# The biaxial strain in the (0001) plane at which SiSn (P3m1) attains a chosen density

Here the question is at which biaxial strain in the (0001) plane the density of SiSn (P3m1) comes to 4.45 g/cm³ (within 0.01 g/cm³). Calculations with PBE in VASP 6.6.1 provide the answer. Runs are available at -1.5, -1, -0.5 and 0 % and at no other settings.

At 0 %, the starting point, the result is 4.38 g/cm³. The value so far is too low. Since stretching a crystal usually lowers its density, the next run moved to −1 %, which gave 4.45 g/cm³. The result falls within the tolerance, so this setting is the one we keep.